### Matching a wanted maximum atomic spin moment within a set of films that contain zinc

Among 12 films that contain zinc, a crystal with a maximum atomic spin moment of 4.13 μB, within 0.20 μB, is sought. The candidates are calculated individually with PBEsol in Quantum ESPRESSO 7.5.

The table below lists the density of states near the Fermi level of each candidate, taken from previous calculations.

| candidate | crystal structure | film | DOS within 0.2 eV of the Fermi level (states/eV per atom) |
|---|---|---|---|
| ZnCoSO(11-20) | P3m1 | 5.2 Å | 0.54 |
| CaMnZn2(100) | P4/nmm | 8.1 Å | 0.84 |
| Mn2ZnAl(110) | P4/mmm | 7.7 Å | 0.88 |
| Mn2ZnNi(110) | P4/mmm | 8.2 Å | 0.66 |
| MnZnSe2(10-10) | P-3m1 | 6.5 Å | 0.28 |
| ZnCo2Sn(110) | P4/mmm | 8.6 Å | 0.88 |
| ZnAlGa2Co4(110) | – | 8 Å, Zn at the surface | 0.89 |
| MnZnO2(11-20) | P-6m2 | 7.1 Å | 0.14 |
| NbZn2Fe(110) | P4/mmm | 5.8 Å | 0.80 |
| HfTiZn(001) | – | 11 Å, Hf at the surface | 0.83 |
| Mg5Mn2Zn3O10(001) | – | 11 Å, Mn at the surface | 0.05 |
| MnZn(110) | CsCl type | 4.2 Å | 1.39 |

The selection is guided by a trend seen in earlier results for films that contain zinc: those with a higher density of states near the Fermi level tend to have a smaller maximum atomic spin moment.

1. For the first candidate, ZnAlGa2Co4(110), the maximum atomic spin moment comes out as 0.31 μB.
2. The value lies below the target. Moving to a lower density of states near the Fermi level, the next choice is Mg5Mn2Zn3O10(001) (density of states near the Fermi level: 0.05 states/eV per atom), with the result 3.97 μB.

This is the crystal that was sought, and the search ends here.